This search covers 8 crystals of three elements, and the aim is a formation energy of -1.5309 eV/atom within 0.1000 eV/atom. Candidates are calculated one by one with vdW-DF-cx in SIESTA 5.4.2.

Known in advance, the mean atomic mass of the candidates is shown below.

```
candidate	mean atomic mass (u)
NiCu6Pt (P4/mmm)	79.38
In4SiPb (R3m)	115.76
GaIn3N4 (P3m1)	58.78
CoRuSn8 (I-4c2)	110.97
Mg3ZnO4 (Pmm2)	25.29
AlTlSb2 (P-4m2)	118.72
AlInO3 (R32)	37.96
AlCu6Ge (Pmm2)	60.11
```

The choice draws on earlier results for crystals of three elements: those with a higher mean atomic mass mostly show a higher formation energy. Starting with In4SiPb, the calculation gives 0.1916 eV/atom. Too high. Next comes GaIn3N4, whose mean atomic mass is lower, at 58.78 u, and its result is -0.2667 eV/atom. With the result too high, Mg3ZnO4 is chosen for its lower mean atomic mass of 25.29 u. It yields -2.5119 eV/atom. The last two results, joined by a straight line, point to a mean atomic mass near 39.92 u. Next is AlInO3, whose mean atomic mass of 37.96 u is closest, and it gives -2.3653 eV/atom. After four runs, the screen ends without a match. Going by the results so far and the rule that guided the search, the wanted crystal should have a mean atomic mass between 37.96 u and 58.78 u, yet none of the untried candidates falls in that range. The closest result was that of AlInO3, with -2.3653 eV/atom.